Which of 11 crystals that contain zinc has a maximum zone-centre phonon frequency without LO shift of 268 cm⁻¹, within 20 cm⁻¹? The maximum zone-centre phonon frequency without LO shift is calculated with MACE-MPA-0 in MACE, one candidate at a time. Earlier calculations give the volume per atom of each candidate:

| candidate | structure | volume per atom (Å³) |
|---|---|---|
| Zn3GeO4 | P3m1 | 13.5 |
| ZnCo4Ge3 | R3 | 12.4 |
| Zn4CdO5 | Cm | 13.2 |
| CaZnO2 | P-6m2 | 14.3 |
| ZnNiPd2 | P4/mmm | 13.9 |
| Zn3Au | Cu3Au type | 15.4 |
| MgZnGa2In2O8 | Pm | 12.1 |
| ZrZn4Bi2As2 | P4/mmm | 23.5 |
| MgHf2ZnO6 | R3 | 11.9 |
| Zn4CdS5 | I-4m2 | 21.3 |
| Zn4TeSeS2 | Pmm2 | 23.3 |

Previous results on crystals that contain zinc indicate that the maximum zone-centre phonon frequency without LO shift is mostly lower when the volume per atom is larger. This trend directs the search.

1. For MgZnGa2In2O8, the first candidate, the maximum zone-centre phonon frequency without LO shift is 605 cm⁻¹.
2. Since the value is above the target, the search moves to a larger volume per atom. Zn4TeSeS2, at 23.3 Å³, yields 280 cm⁻¹.

This crystal is the one sought, and the search stops after two runs.